Out of 10 crystals that contain gold, which one comes to a Sommerfeld coefficient of 1.4 mJ/(K²·mol of atoms), within 0.2 mJ/(K²·mol of atoms)? We check the candidates one after another with PBEsol+DMFT in w2dynamics. The atomic positions and cell shapes come from an earlier relaxation with r2SCAN. DMFT describes the paramagnet at 600 K. Previous calculations provide a starting point: the quasiparticle mass enhancement of each candidate, shown here.

```
candidate              mass enhancement
InAu4Pd7 (P-43m)                   1.05
NiAuSn (I4/mmm)                    1.37
InAuPd (half-Heusler)              1.01
VAu3O4 (I-42m)                     1.00
NiAuSnSb (P3m1)                    1.11
In2NiAgAu (P3m1)                   1.27
Ni3AuSn2 (P6/mmm)                  1.41
NiAu (CsCl type)                   2.68
NiAuO2 (R-3m)                      3.52
CoAuSn4 (P4/mmm)                   1.20
```

Earlier results for crystals that contain gold offer a useful guide: those with a larger quasiparticle mass enhancement mostly have a larger Sommerfeld coefficient as well. First up is NiAuSn, and its Sommerfeld coefficient is 2.1 mJ/(K²·mol of atoms). The result is above the target, so we turn to a crystal with a smaller quasiparticle mass enhancement, namely NiAuSnSb (1.11), which gives 1.1 mJ/(K²·mol of atoms). A linear estimate from the last two results points to a quasiparticle mass enhancement near 1.19. Of those still untested, CoAuSn4 is closest at 1.20, and it comes out at 1.3 mJ/(K²·mol of atoms). This is the crystal we were looking for.